Goal: a bulk modulus of 111 GPa, within 6 GPa, among 10 crystals of space group Pm-3 that contain nickel. Method: PET-OMat-S in UPET, applied to one candidate after another. The following table lists the formation energy of the candidates. All values come from earlier calculations.

```
candidate  formation energy (eV/atom)
CoNiMo6                        0.0441
Mn6FeNi                        0.0126
ZnNiW6                         0.2086
Ta6AlNi                       -0.1165
Ta6ZnNi                       -0.0182
Ti6ZnNi                       -0.1449
Ti6AlNi                       -0.2057
Nb6ZnNi                       -0.0304
NiRuMo6                        0.0355
Zr6ZnNi                       -0.0897
```

For crystals of space group Pm-3 that contain nickel, formation energy and bulk modulus tend to rise together. A higher formation energy mostly means a higher bulk modulus. This trend steers the search.

The first candidate is Nb6ZnNi. Its bulk modulus comes out as 160 GPa.

Too high. The next choice is Ta6AlNi, whose formation energy is lower, at -0.1165 eV/atom. Its result is 174 GPa.

Ta6AlNi did not behave as the rule of thumb predicts. Its result is further from the target. The formation energy is only part of the picture. We are above the target. We pick a crystal with a lower formation energy. That is Ti6AlNi, with -0.2057 eV/atom, and it gives 113 GPa.

That crystal meets the target of 111 GPa. The search ends after three runs.